For Sr2CaRuO6 (I4/m), the biaxial strain in the (001) plane is varied until the mean nearest-neighbour distance comes to 2.078 Å within 0.001 Å, with each run calculated by r2SCAN in VASP 6.6.1. At present, the calculations can be carried out at -2.4, -1.6, -0.8 and 0 % only.

A first run at 0 % comes out at 2.083 Å. The value so far is too high. Because stretching a crystal usually moves its atoms apart, the next run uses -0.8 %, which gives 2.078 Å. The search is complete after two runs, since the value meets the tolerance.